Target: a density of 5.57 g/cm³ for Sc2Ge2Te5 (P-3m1), with a tolerance of 0.01 g/cm³. We vary the biaxial strain in the (0001) plane and calculate each case with rev-vdW-DF2 in VASP 6.6.1. Any run has to use one of -1, 0, +1 and +2 %. Settings in between are not available.

We start at 0 % and get 5.65 g/cm³.

We are too high at the moment. We know that stretching a crystal usually lowers its density. That points to +2 %, which gives 5.51 g/cm³.

A straight line through the last two runs reaches the target at about +1.1 %. The nearest available setting is +1 %, and it gives 5.57 g/cm³.

This is close enough to 5.57 g/cm³, within the tolerance. The search ends after three runs.